Question for this entry: which of the 10 crystals of space group R-3m reaches a density of 1.6 g/cm³ (within 0.2 g/cm³)? Each candidate gets its own PBE calculation in the unnamed plane-wave code.

The table below gives the mean atomic mass of each candidate, which I already had.

| candidate | mean atomic mass (u) |
|---|---|
| Be2H3 | 4.21 |
| RbCrP2 | 49.85 |
| ZnSn3N2 | 74.92 |
| Al2H3 | 11.40 |
| Sr2FeCl | 66.63 |
| Mg2Zn3O5 | 32.47 |
| Al3Cl | 29.10 |
| Na2H3 | 9.80 |
| RbBr3 | 81.30 |
| K3NaTe2 | 65.91 |

For crystals of space group R-3m, earlier results suggest that when the mean atomic mass is higher, the density is mostly higher as well. That guides my next pick. Candidate 1 is ZnSn3N2. Result: 6.1 g/cm³. Too high. I moved to Be2H3, whose mean atomic mass is lower (4.21 u), and got 1.3 g/cm³. The linear estimate from the last two results is a mean atomic mass of about 8.63 u. The closest remaining candidate is Na2H3, at 9.80 u, which gives 1.4 g/cm³. Close enough to 1.6 g/cm³. This is the one.